# The mean nearest-neighbour distance of Hf2CoNi3Si4 (C222) as a function of biaxial strain in the (100) plane: work so far

Using SevenNet-l3i5 in SevenNet, we search for the biaxial strain in the (100) plane that brings the mean nearest-neighbour distance of Hf2CoNi3Si4 (C222) to 2.3672 Å, accepting any result within 0.0010 Å. The setup allows runs at -2.25, -1.5, -0.75 and 0 % only, and nothing in between.

The search begins at 0 %, with a result of 2.3758 Å.

Our current value was too high. Physics helps here: stretching a crystal usually moves its atoms apart. That fixes the side of the next setting, −0.75 %, and the run there gave 2.3674 Å.

This lies close enough to the target value of 2.3672 Å, so no further runs are needed.